Control of the mean nearest-neighbour distance of CoCuAgSn (Pmmm) by the shear strain between [010] and [100]

We ask at which shear strain between [010] and [100] the mean nearest-neighbour distance of CoCuAgSn (Pmmm) reaches 2.577 Å within 0.003 Å, and answer this with PET-OMAD-S calculations in UPET. We compute this quantity only at 0, +1.5, +3 and +4.5 %.

Starting at +3 %, we obtain a value of 2.595 Å. This lies above the target, and one point cannot show how the value changes, so a second run follows at 0 %. It gives 2.635 Å. A linear estimate from the last two runs puts the target near +4.4 %, so we run at +4.5 %, the closest available setting, and obtain 2.576 Å. This result lies within the tolerance, and the search ends.